Volume per atom of GaAlSb2 (P-4m2) as a function of biaxial strain in the (001) plane

The aim is to find the biaxial strain in the (001) plane at which the volume per atom of GaAlSb2 (P-4m2) reaches 28.322 Å³, within 0.030 Å³. This is determined by calculations with LDA in CP2K 2026.2. Calculations can be carried out only at the following settings: 0, +0.75, +1.5 and +2.25 %.

The first run, at +2.25 %, gives 28.745 Å³.

At this stage the result was too high. It is known that stretching a crystal usually gives it more volume. Accordingly, the search moved to +0.75 %, where the calculated value was 28.314 Å³.

This satisfies the tolerance. In total the search comprised two runs.

An interpolation between the runs gives about +0.778 % for exactly 28.322 Å³.